Searching crystals of space group C2/c for a wanted formation energy

Calculations with PBE+U in VASP, one candidate at a time, should find which of 13 crystals of space group C2/c has a formation energy of -2.440 eV/atom within 0.070 eV/atom.

The known mean atomic mass of all candidates appears in the following table.

```
candidate   mean atomic mass (u)
Sr4CrO6                    45.32
TiCoBi2O6                  62.08
SrPr2Mn3O9                 45.22
Nb2MnCd2O8                 45.66
Sr3MnTlO6                  56.20
Li2FeSi2O6                 20.17
Zr2Ni3O8                   37.42
NaVSi2O6                   22.61
K2VOF5                     26.68
NbCdFeO5                   42.64
Gd2Pd9Ge3                 106.44
NaMgMnF6                   24.02
CoSeO4F                    31.56
```

Among crystals of space group C2/c, a higher mean atomic mass mostly goes with a higher formation energy, as earlier results show. The search uses this to choose its candidates.

1. A first calculation for NaMgMnF6 yields -3.160 eV/atom.
2. The result lies below the target. We therefore turn to Nb2MnCd2O8, whose mean atomic mass of 45.66 u is higher, and obtain -2.397 eV/atom.

This crystal is therefore the one the search looks for.